Tuning the mean nearest-neighbour distance of GeBiSbTe4 (single layer) by biaxial strain in its plane

At which biaxial strain in its plane does the mean nearest-neighbour distance of GeBiSbTe4 (single layer) reach 3.014 Å, within 0.001 Å? Calculations with PET-OMat-S in UPET answer this. No settings other than 0, +0.5, +1 and +2 % are available for runs.

The search starts at 0 %, with a result of 3.006 Å.

So far the result is too low, and because stretching a crystal usually moves its atoms apart, the search moves to +0.5 %: 3.010 Å.

A linear estimate through the last two results gives about +1.00 %. Nearest available is +1 %: 3.014 Å.

This meets the target within the tolerance. The search ends after three runs.

The runs, in the order in which they were carried out, are as follows.

| strain (%) | mean nearest-neighbour distance (Å) |
|---|---|
| 0 | 3.006 |
| 0.5 | 3.010 |
| 1 | 3.014 |